### Biaxial strain in the (0001) plane and the density of states near the Fermi level of MnRuAs (P-62m)

The task is to find the biaxial strain in the (0001) plane at which MnRuAs (P-62m) has a density of states near the Fermi level of 0.472 states/eV per atom, within 0.005 states/eV per atom. The runs use PBE in the unnamed plane-wave code. The set of possible settings is fixed. It consists of -3, -2, -1 and 0 %.

The first run is at 0 %. It gives 0.447 states/eV per atom. A value that is too low at an end setting leaves one direction open. The search takes that direction. -1 % gives 0.471 states/eV per atom. The target was 0.472 states/eV per atom. This result is within the tolerance, so the search ends.